The aim is to find the biaxial strain in the (0001) plane at which Ga3Sb2As (P3m1) has a strain normal to the plane of 0.78 % (tolerance 0.08 %). Calculations were run with MACE-MPA-0 in MACE. The available settings are limited to -1.5, -0.75, +0.75 and +1.5 %.

At +0.75 %, the starting point, the result is −0.38 %. The current value is too low, and a crystal that is stretched in a plane usually gets thinner across it. The search therefore continued with −1.5 %, which produced 0.79 %.

The result falls within the tolerance, which completes the search. Between the runs, an interpolated estimate for exactly 0.78 % is −1.481 %.